Searching crystals of space group P-6m2 that contain nitrogen for a target mean nearest-neighbour distance

This record asks which of 10 crystals of space group P-6m2 that contain nitrogen has a mean nearest-neighbour distance of 1.680 Å, to within 0.020 Å. The mean nearest-neighbour distance is calculated for one candidate at a time with PBE+D3(BJ) in VASP 6.6.1.

Known values of mean atomic mass for all candidates:

| candidate | mean atomic mass (u) |
|---|---|
| B4AsN3 | 20 |
| AlGaB2N4 | 22 |
| HgSnN2 | 87 |
| BeSiN2 | 16 |
| B5SbN6 | 22 |
| LiNbNCl | 37 |
| HgGeN2 | 75 |
| CaYH2N | 29 |
| HgSiN2 | 64 |
| LiVBrN | 38 |

For crystals of space group P-6m2 that contain nitrogen, earlier results link a higher mean atomic mass to a larger mean nearest-neighbour distance in most cases, so candidates were chosen with this in mind.

1. First candidate: B4AsN3, 1.621 Å.
2. As the result falls short of the target, the next candidate has a higher mean atomic mass. CaYH2N (29 u) yields 2.254 Å.
3. The value is above the target, so AlGaB2N4 is chosen for its lower mean atomic mass of 22 u. Its result is 1.679 Å.

AlGaB2N4 gives 1.679 Å and so meets the target. In all, three runs were needed.